Screening crystals with the wurtzite structure by density

Which of 10 crystals with the wurtzite structure has a density of 4.53 g/cm³, within 0.10 g/cm³? The density is calculated with revPBE in GPAW, one candidate at a time. Each candidate's mean atomic mass, known beforehand, is given below.

| candidate | mean atomic mass (u) |
|---|---|
| AlN | 20.49 |
| CdS | 72.23 |
| BP | 20.89 |
| InAs | 94.87 |
| GaN | 41.87 |
| ZnS | 48.72 |
| MgS | 28.18 |
| GaAs | 72.32 |
| ZnO | 40.69 |
| SiC | 20.05 |

Earlier results for crystals with the wurtzite structure show that those with a higher mean atomic mass mostly have a higher density. This guides the choice of candidate.

1. The search starts with InAs, which gives 5.21 g/cm³.
2. Above the target. GaAs has a lower mean atomic mass, 72.32 u, and gives 4.89 g/cm³.
3. Linear estimate: a mean atomic mass of about 46.95 u. Nearest remaining candidate: ZnS, at 48.72 u. Result: 3.89 g/cm³.
4. A straight line through the last two results puts the target at a mean atomic mass of about 63.82 u. CdS comes nearest among those left, at 72.23 u, and gives 4.49 g/cm³.

The result lies within the tolerance, so this is the crystal being sought.